# Finding the biaxial strain in the (0001) plane that gives AlBAs2 (R3m) a target minimum direct gap

We search for the biaxial strain in the (0001) plane that brings the minimum direct gap of AlBAs2 (R3m) to 1.185 eV ± 0.010 eV. All runs use HSE06 in VASP 6.6.1. Before these calculations, all structures had been relaxed with PBEsol. The choice of setting is limited to -0.8, 0, +0.8 and +1.6 %.

At 0 %, the first run gives 1.335 eV. This is too high. One run does not show which way to go, so a second run is made at -0.8 %. It gives 1.407 eV. From a straight line through the last two points, the target lies at about +1.67 %. The run at +1.6 % gives 1.180 eV. This lies within the tolerance. The search stops here, after three runs.